Which biaxial strain in the (111) plane gives Ge (diamond) the wanted volume per atom

Goal: a volume per atom of 23.7 Å³ for Ge (diamond), within 0.1 Å³, by choice of biaxial strain in the (111) plane. The runs are done with PET-OMat-S in UPET 0.3.1. The calculations can be set up for the following settings and no others: -1.6, -0.8, 0, +0.8 and +1.6 %.

We start at +0.8 % and obtain 24.3 Å³.
So far the result is too high. We know that stretching a crystal usually gives it more volume. This points to 0 % as the next setting, which gives 24.0 Å³.
A straight line through the last two runs reaches the target at about −0.80 %. The nearest available setting is −0.8 %, which gives 23.7 Å³.
This meets the target of 23.7 Å³ within the tolerance, and the search stops.